### A search among crystals that contain manganese for a given Fermi velocity

To find a crystal among 15 crystals that contain manganese whose Fermi velocity equals 5.09 ×10⁵ m/s within 0.10 ×10⁵ m/s, we calculated the Fermi velocity candidate by candidate using PBEsol in VASP.

Values of the mean nearest-neighbour distance for all candidates are available from earlier calculations and are listed below.

| candidate | mean nearest-neighbour distance (Å) |
|---|---|
| MnPtSn (half-Heusler) | 2.649 |
| MnFe (WC type) | 2.399 |
| MnGaNiRh (Pmmm) | 2.544 |
| MnFeCoPt (Pmmm) | 2.538 |
| MnAgPtPb (F-43m) | 2.846 |
| MnCoRu2 (P3m1) | 2.458 |
| MnSnAsN (P3m1) | 2.076 |
| MnSiSb2 (P3m1) | 2.593 |
| MnSe (rock salt) | 2.617 |
| MnW (R-3m) | 2.606 |
| MnWAsP (P3m1) | 2.361 |
| MnAu3 (Cmmm) | 2.824 |
| MnFe2Pt (I4/mmm) | 2.534 |
| Mn2CoRh (Heusler) | 2.517 |
| MnPt2Sb (Heusler) | 2.777 |

For crystals that contain manganese, a larger mean nearest-neighbour distance has mostly been found alongside a higher Fermi velocity in earlier results, which informed the order in which candidates were examined. The first candidate, MnPt2Sb, gives a Fermi velocity of 5.60 ×10⁵ m/s. This is above the target, so we turned to a crystal with a smaller mean nearest-neighbour distance, namely MnPtSn (2.649 Å), which gives 5.09 ×10⁵ m/s. Its value matches the target of 5.09 ×10⁵ m/s within the tolerance, so this is the crystal that was sought.